The aim is to find, among 12 crystals of space group P4/mbm, one with a transverse speed of sound of 4.3 km/s within 0.1 km/s. Candidates are calculated one at a time with PET-MAD-S 1.6 in UPET. Each candidate's mean atomic mass is known beforehand and given in the table.

| candidate | mean atomic mass (u) |
|---|---|
| Na3SiH7 | 9 |
| TiTa2Si2 | 93 |
| Zr2TiSi2 | 57 |
| TiNb2Si2 | 58 |
| Rb3SiH7 | 27 |
| YB2C2 | 27 |
| CsPbI3 | 144 |
| LuB2C2 | 44 |
| Cs2IF | 103 |
| LaB2C2 | 37 |
| KAsTe2 | 92 |
| KCaI3 | 92 |

The choice is guided by earlier results for crystals of space group P4/mbm: in these, a higher mean atomic mass mostly accompanies a lower transverse speed of sound.

1. The first candidate is YB2C2, whose transverse speed of sound comes out as 4.9 km/s.
2. Since the result is too high, LuB2C2 is chosen next for its higher mean atomic mass of 44 u. The result is 3.7 km/s.
3. A linear estimate places the target at a mean atomic mass of about 36 u. Among the remaining candidates, LaB2C2 is nearest with 37 u, and its result is 4.2 km/s.

The crystal therefore meets the requirement, and the search stops after three runs.